## Target in-plane stress for BaCaTi2O6 (Amm2): search over biaxial strain in the (010) plane

For BaCaTi2O6 (Amm2), the biaxial strain in the (010) plane giving an in-plane stress of -5.24 GPa within 0.90 GPa is located by calculations with PBEsol in VASP. Calculations are available only at the following settings: -3, -1.5, +1.5 and +3 %.

A first calculation at +3 % gives 7.65 GPa.

It is known that more stretching needs more tensile stress. As the value was too high, the search moved to -1.5 %, and the result was -5.18 GPa. The result agrees with the target of -5.24 GPa within the tolerance, so no further runs were made.